### Search over strain along the line at right angles to a shortest lattice vector under uniaxial stress for a target band gap in MoO3 (single layer)

This search looks for the strain along the line at right angles to a shortest lattice vector under uniaxial stress that brings the band gap of MoO3 (single layer) to 1.988 eV within 0.020 eV. All runs use r2SCAN in VASP 6.6.1. Before these calculations, all structures were relaxed with PBE. Runs are possible at -1, -0.5, 0, +0.5 and +1 % only, so the answer has to be one of these settings.

With the setting at -0.5 %, the first result is 2.108 eV. This is too high, and one run does not show which way to go, so a second run is made at 0 %. It gives 2.211 eV. From a linear estimate through the last two runs, the target lies near -1.08 %, so the next run is at -1 %, the closest setting available. It gives 2.001 eV. This is within the tolerance, and the search ends after three runs.